Finding the biaxial strain in its plane that gives Sn3PbSe2S2 (single layer) a chosen film height

At which biaxial strain in its plane does the film height of Sn3PbSe2S2 (single layer) reach 2.893 Å, within 0.005 Å? Calculations with PBE in VASP answer this. Calculations are available only at 0, +1.5, +3 and +4.5 %.

Starting at +4.5 %, the value is 2.791 Å. Too low at the end of the range: the first run leaves only one side to search. Running +3 % next gives 2.814 Å. The last step went the right way but not far enough, so the next run is at 0 %. It gives 2.890 Å. That lies close enough to the target of 2.893 Å, and the search stops here.